Target bulk modulus among crystals that contain silicon

Sought is a crystal among 9 crystals that contain silicon whose bulk modulus is 199 GPa (within 7 GPa). Candidates are calculated one after the other with r2SCAN, using the unnamed plane-wave code.

The formation energy of each candidate, known from earlier calculations, is listed in the table below.

| candidate | formation energy (eV/atom) |
|---|---|
| Zn3SiGe2P6 (C2) | −0.292 |
| TiCo2Si2 (I4/mmm) | −0.559 |
| ScCdSi (P-6m2) | −0.282 |
| Cu2SiSnP4 (I-4) | −0.114 |
| SnSiO4 (P-42_1m) | −2.257 |
| Mg2Si (antifluorite) | −0.201 |
| TiMoSi2Ge2 (F222) | −0.322 |
| Si3GeO8 (C2/m) | −2.598 |
| VRuSi (half-Heusler) | −0.305 |

The candidates were chosen with the help of a trend seen in earlier results for crystals that contain silicon: where the formation energy is higher, the bulk modulus is mostly lower.

Cu2SiSnP4 is calculated first, and its bulk modulus comes out as 90 GPa. Too low a value is found, so the search moves to a lower formation energy. For TiCo2Si2, with −0.559 eV/atom, 196 GPa is obtained. Since the result lies within the tolerance of the target, the search among the crystals is ended here, after two runs.